Question: at which pressure does the band gap of AlBSbP (P3m1) reach 0.297 eV, within 0.010 eV? We answer it with calculations using PBEsol in VASP. The available settings are 0, 3, 6, 9 and 12 GPa. There are no runs at any other setting.

At 3 GPa, the result is 0.554 eV. 6 GPa next, since the result is too high and a single run shows no direction. It gives 0.520 eV.

The last step helped but fell short, so 12 GPa next. It gives 0.302 eV. That is close enough to 0.297 eV, within the tolerance, so the search ends after three runs.